At which biaxial strain in the (001) plane does the density of BeTe (zinc blende) come to 5.06 g/cm³, within 0.01 g/cm³? We settle this by calculations with PET-MAD-S 1.6 in UPET 0.3.1. Calculations are available only at the following settings: -1.6, -0.8, 0, +0.8 and +1.6 %.

A first calculation at +0.8 % yields 4.96 g/cm³. The value so far is too low. Since stretching a crystal usually lowers its density, the next setting to try is -0.8 %, which gives 5.05 g/cm³. The result lies within the tolerance of the target value, so no further runs are needed.